Which of 15 crystals of four elements has a longitudinal speed of sound of 5.7 km/s, within 0.2 km/s? I calculated the longitudinal speed of sound with MACE-MPA-0 in MACE, one candidate at a time.

Values of the mean nearest-neighbour distance from earlier calculations are available for all candidates. They are listed here.

| candidate | structure | mean nearest-neighbour distance (Å) |
|---|---|---|
| ZrHf2NbN4 | Pmm2 | 2.23 |
| SrCaTa2O6 | P4/mmm | 2.18 |
| Sr2ZrSnO6 | Amm2 | 2.20 |
| Zr2HfNbN4 | R3m | 2.26 |
| TiTa2SiC4 | P3m1 | 1.99 |
| In2CdGeSb4 | I-42m | 2.75 |
| CoPd5Si2Ge | Pm | 2.41 |
| In2CuAsSe2 | I-4m2 | 2.56 |
| Hf2V2WC5 | R-3m | 2.17 |
| ZrTi2TaN4 | P4mm | 2.11 |
| Ba2TiPbO6 | P4mm | 2.17 |
| Zr4HfCN4 | R-3m | 2.29 |
| Cs3RbPb4Br12 | Pm | 3.15 |
| ZrNi3Si3Ge | Pm | 2.36 |
| AlB5As2P4 | Cm | 2.02 |

I relied on a trend seen in earlier results for crystals of four elements: where the mean nearest-neighbour distance is larger, the longitudinal speed of sound mostly falls. I started with Hf2V2WC5, which gives 7.1 km/s. Too high, so I looked for a larger mean nearest-neighbour distance and took CoPd5Si2Ge (2.41 Å). The result is 5.0 km/s. A straight line through the last two results puts the target at a mean nearest-neighbour distance of about 2.33 Å. Of the remaining candidates, ZrNi3Si3Ge comes nearest, at 2.36 Å. It gives 5.7 km/s. I therefore take this crystal as the answer to the search, after three runs in total.